**A survey of crystals of the CsCl type in pursuit of a target density of states near the Fermi level**

Which of 8 crystals of the CsCl type has a density of states near the Fermi level of 0.55 states/eV per atom, within 0.03 states/eV per atom? The density of states near the Fermi level is calculated with PBE+D3(BJ) in GPAW, one candidate at a time.

Each candidate's mean nearest-neighbour distance is known from earlier work of this kind and is shown in the following table.

```
candidate  mean nearest-neighbour distance (Å)
LuAu                                    3.0239
LuAg                                    3.0450
LaMg                                    3.3752
LuHg                                    3.1266
AlSn                                    3.0416
ZnAg                                    2.7049
CdAg                                    2.8738
LuMg                                    3.1742
```

Earlier results for crystals of the CsCl type show that those with a larger mean nearest-neighbour distance mostly also have a higher density of states near the Fermi level, and this guides the choice among the candidates.

The first calculation, for LuMg, yields 1.08 states/eV per atom.

The result exceeds the target, and the search turns to a smaller mean nearest-neighbour distance. The choice is ZnAg, at 2.7049 Å, which yields 0.24 states/eV per atom.

Linear estimation gives a mean nearest-neighbour distance of about 2.8781 Å for the target. Among the candidates left, CdAg lies nearest at 2.8738 Å, and its result is 0.25 states/eV per atom.

Too low, then. Moving to a larger mean nearest-neighbour distance leads to LuAg (3.0450 Å), for which the calculation returns 0.54 states/eV per atom.

The result identifies this crystal as the one sought, which concludes the search.